Calculations with PBE in Quantum ESPRESSO are used to find, among 16 films that contain sodium, one whose ionisation energy is 4.110 eV within 0.100 eV. Candidates are taken one at a time.

Earlier calculations provide the band gap of every candidate, as listed in the following table.

```
candidate	crystal structure	film	band gap (eV)
Na2PdAs2(100)	Cmcm	6.0 Å	0.337
NaCl(110)	rock salt	14.1 Å	4.299
Na2La2Sb2O(100)	Imm2	9.4 Å	0.398
NaNbS2(10-10)	P6_3/mmc	5.9 Å	0.205
Na2BiSbO4(100)	C2	14.7 Å	1.516
Na2Bi2TeS3(010)	Cm	4.2 Å	2.062
Na3Li3Bi2(11-20)	P-6m2	10.4 Å	0.380
NaSbSeS(11-20)	R3m	6.1 Å	0.733
Na2MnCl4(010)	Pbam	18.1 Å	2.117
NaH(001)	rock salt	12.0 Å	3.286
Na2HgO2(110)	–	7 Å, Hg at the surface	1.965
NaF(001)	rock salt	7.0 Å	5.539
NaS(11-20)	P6_3/mmc	6.8 Å	1.266
NaSb(001)	P2_1/c	11.2 Å	0.818
Na3Ag2Cl5(11-20)	R-3m	4.0 Å	3.042
NaBiF4(11-20)	R-3m	8.2 Å	4.319
```

Earlier results for films that contain sodium show that those with a larger band gap mostly have a higher ionisation energy. This trend, which holds for films that contain sodium, guides the choice of candidates.

The first candidate is Na2La2Sb2O(100), with an ionisation energy of 3.152 eV. This is too low, so the next candidate has a larger band gap: Na2BiSbO4(100), with 1.516 eV. It gives 5.520 eV. A straight line through the last two results puts the target at a band gap of about 0.850 eV. Of the candidates left, NaSb(001) comes closest (0.818 eV), and it gives 3.497 eV. A linear estimate based on the last two results puts the required band gap at about 1.030 eV. The nearest candidate left is NaS(11-20), with 1.266 eV, and the calculation gives 4.142 eV. Being within the tolerance, this crystal satisfies the search, and no further candidates are examined.